Calculations with PBE in the unnamed plane-wave code were run to find the share of Si replaced by Ge that brought the density of Si2N2O (Cmc2_1) to 3.2 g/cm³ within 0.1 g/cm³. Only the settings 0, 25, 50, 75 and 100 % were available for runs.

The search started at 75 %, which gave 4.0 g/cm³. This was too high. With only one run, the direction was not yet known, so a second run was made at 100 %. It gave 4.4 g/cm³. The last two runs, joined by a straight line, indicated about 25 %. At 25 %, the closest available, the result was 3.2 g/cm³. This satisfied the target value, 3.2 g/cm³, within the tolerance. The search was stopped after three runs.